Calculations with PBEsol in the unnamed plane-wave code were run to find the pressure that brought the density of Zr8Mo4CN3 (P-3m1) to 7.913 g/cm³ within 0.030 g/cm³. No runs could be made outside the settings 0, 4, 8 and 16 GPa.

The starting point was 0 GPa. The result was 7.746 g/cm³. The last result was too low. The next setting, 4 GPa, was chosen on the side indicated by the fact that pressure raises the density. It gave 7.916 g/cm³. The result met the target of 7.913 g/cm³ within the tolerance, so no further runs were made.